**Finding the pressure that gives Ag (fcc) the volume per atom we want**

You wanted to know at which pressure Ag (fcc) has a volume per atom of 15.9 Å³, to within 0.1 Å³. I ran PBEsol in VASP at several settings to find out. Runs are possible at 0, 3, 6 and 9 GPa and at no setting in between.

At 0 GPa, the first result was 16.6 Å³. With the current value too high, and given that pressure lowers the volume per atom, the sensible next step was 6 GPa. It produced 15.9 Å³. This lands close enough to the target of 15.9 Å³, and the search ended after two runs.